# Search over biaxial strain in the (001) plane for a specified minimum direct gap of Si2Ge4SnPb (I-4)

We require the biaxial strain in the (001) plane that brings the minimum direct gap of Si2Ge4SnPb (I-4) to 0.429 eV (tolerance 0.020 eV). Runs were made with VASP 6.6.1 at the HSE06 level. Structural relaxation was carried out separately, with r2SCAN, prior to these calculations. Only the settings -2, -1, 0 and +1 % are available for calculation.

Starting at -2 %, the value obtained is 0.755 eV.

Because the first setting was at the edge of the range and its value was too high, the remaining settings all lie in one direction. -1 % follows and returns 0.693 eV.

The step helped but did not go far enough. The next run, at 0 %, gives 0.616 eV.

The last step went the right way but not far enough, so the next run was at +1 %. It gives 0.417 eV.

This meets the target of 0.429 eV within tolerance. The search is complete after four runs.